The task is to find the strain along [110] under uniaxial stress at which the volume per atom of GaBAs2 (P-4m2) reaches 17.640 Å³, within 0.010 Å³. This is answered by calculations with SCAN in VASP 6.6.1. Calculations can be carried out only at the following settings: -3.6, -2.4, -1.2 and 0 %.

A first run is made at 0 %. It gives 17.843 Å³. With the value too high, the choice of the next setting follows from physics: stretching a crystal usually gives it more volume. The run at -1.2 % gives 17.743 Å³. A straight line through the last two runs reaches the target at about -2.4 %. The nearest available setting is -2.4 %, which gives 17.644 Å³. This result is acceptable within the tolerance, which ends the search.